# Progress report: searching crystals that contain iridium for a given maximum atomic spin moment

I have 13 crystals that contain iridium to choose from, and I want one with a maximum atomic spin moment of 6.65 μB within 0.30 μB. I compute the maximum atomic spin moment for one candidate at a time, with PBE+U in VASP. Here are the known values of the volume per atom for the candidates, taken from earlier calculations.

| candidate | structure | volume per atom (Å³) |
|---|---|---|
| Gd2Ga3Ir | P6_3/mmc | 19.4 |
| Sr3MnIrO6 | R-3c | 14.2 |
| Sr6FeIr2O12 | C2/m | 14.2 |
| Sr2MnIrO6 | P2_1/c | 13.1 |
| EuGa2Ir2 | P4/nmm | 19.3 |
| LiNiIrO4 | P1 | 10.9 |
| Eu3Ir3Sb4 | I-43d | 25.1 |
| Ba3VIr2O9 | P6_3/mmc | 13.6 |
| Sr4MnIrO8 | P4/mmm | 13.9 |
| Ca2CrIrO6 | P-1 | 11.6 |
| Sr3VIr2O9 | P6_3/mmc | 12.8 |
| ZnCoIrO4 | P4_122 | 11.5 |
| Fe2Ir2O7 | Fd-3m | 10.8 |

Earlier results for crystals that contain iridium show that those with a larger volume per atom mostly have a larger maximum atomic spin moment, and I used this to guide my choice.

First I calculated Ba3VIr2O9, and the maximum atomic spin moment is 0.39 μB.

The value is below the target. I therefore chose Gd2Ga3Ir, with its larger volume per atom of 19.4 Å³, and got 6.99 μB.

Drawing a straight line through the two latest results suggests a volume per atom of roughly 19.1 Å³. The closest remaining crystal is EuGa2Ir2, at 19.3 Å³, which yields 6.69 μB.

This crystal meets the target of 6.65 μB, and I stopped the search here.